Search for the biaxial strain in the (110) plane that brings the band gap of Li2O (antifluorite) to 4.957 eV, within 0.010 eV, using PBE calculations in FLEUR. Structures were relaxed beforehand with PBEsol. We are restricted to 0, +1.2, +2.4 and +3.6 %. Any other setting cannot be run.

First run at 0 %: 5.033 eV. An end setting was used first and its value is too high. Only one side is left to search, and +1.2 % comes next, with 4.956 eV. Inside the tolerance, so search finished. Total: two runs. For exactly 4.957 eV, interpolation between the runs gives a setting of about +1.18 %.